We sought, among 12 crystals of space group C2/m, one with a density of states near the Fermi level of 0.22 states/eV per atom, within 0.02 states/eV per atom. The density of states near the Fermi level was calculated for one candidate at a time, using RPBE in SIESTA.

As a starting point, the following table gives the volume per atom of each candidate from earlier calculations.

| candidate | volume per atom (Å³) |
|---|---|
| BaSrGa8 | 23.8 |
| Zr3HfC4 | 13.1 |
| BaNi2As2 | 21.2 |
| Al2Cu3 | 13.3 |
| Al5NiCu2Rh2 | 14.4 |
| BaCu2As2 | 22.1 |
| BaPd2As2 | 22.8 |
| NbMo7 | 16.3 |
| Pb2BiAsS6 | 26.3 |
| TaMo7 | 16.3 |
| Al3Cu | 15.3 |
| Ti2SiGe | 16.0 |

For crystals of space group C2/m, earlier results indicate that the density of states near the Fermi level is mostly higher where the volume per atom is larger. This served as a guide in the search.

The first candidate, Pb2BiAsS6, gives a density of states near the Fermi level of 0.69 states/eV per atom. With the value above the target, we turned to Al3Cu, whose volume per atom is smaller at 15.3 Å³, giving 0.35 states/eV per atom. Being too high, the value calls for a smaller volume per atom. For Zr3HfC4, with 13.1 Å³, the result is 0.15 states/eV per atom. From the last two results, a straight line meets the target at a volume per atom of roughly 13.9 Å³. Among those left, Al5NiCu2Rh2 is nearest with 14.4 Å³, and its result is 0.33 states/eV per atom. Assuming a linear relation between the last two points, the target corresponds to a volume per atom of roughly 13.6 Å³. Among the candidates left, Al2Cu3 is closest at 13.3 Å³, and it yields 0.21 states/eV per atom. With this result within the tolerance, the crystal meets the target of 0.22 states/eV per atom, and no further candidates were examined.